### Finding the pressure that gives Hf2GeSnO8 (Cmm2) the wanted density

At what pressure does the density of Hf2GeSnO8 (Cmm2) come to 8.15 g/cm³, within 0.02 g/cm³? This is settled by calculations with UPET 0.3.1 using PET-OMat-S. It should be kept in mind that the available settings are limited to 0, 2, 4, 6 and 8 GPa.

A calculation at 0 GPa provides the starting value of 7.84 g/cm³. The result so far was too low, and since pressure raises the density, the next run used 4 GPa, which gave 8.00 g/cm³. Linear estimation from the two most recent results places the target near 7.8 GPa. The closest setting on offer is 8 GPa, where the result is 8.14 g/cm³. Since this meets the target of 8.15 g/cm³ within the tolerance, the search ended here, having required three runs in all.

Each of the calculations discussed above is listed in the table that follows, in the order in which it was run.

```
pressure (GPa)  density (g/cm³)
0                          7.84
4                          8.00
8                          8.14
```